The question was at which biaxial strain in the (111) plane the band gap of Cs2AgBiCl6 (Fm-3m) reaches 2.06 eV, within 0.01 eV. It was answered by calculations with r2SCAN in GPAW 26.7.0. The settings at which runs are possible are limited to -3.6, -2.4, -1.2 and 0 %.

A value of 2.15 eV was obtained from the first run, at 0 %. Since the first run already used an extreme setting and its value came out too high, the search could only continue in one direction. The next run was made at -1.2 %, which gave 2.12 eV. A straight line through the last two runs reaches the target at about -3.6 %. The nearest available setting, -3.6 %, was run next and gave 2.05 eV. The target of 2.06 eV is met within the tolerance, so no further runs were needed.